The mean nearest-neighbour distance of MgTe2 (Pa-3) is to be brought to 2.8010 Å, within 0.0010 Å, by choosing the biaxial strain in the (111) plane. The calculations use GPAW 26.7.0 with PBEsol. Calculations can be done at -1.5, 0, +1.5 and +3 % and at no other setting.

The search begins at 0 %, with a result of 2.8146 Å. It is known that stretching a crystal usually moves its atoms apart. With the current value too high, the search continues at -1.5 %, which yields 2.8012 Å. The result lies close enough to 2.8010 Å, so the search stops after two runs.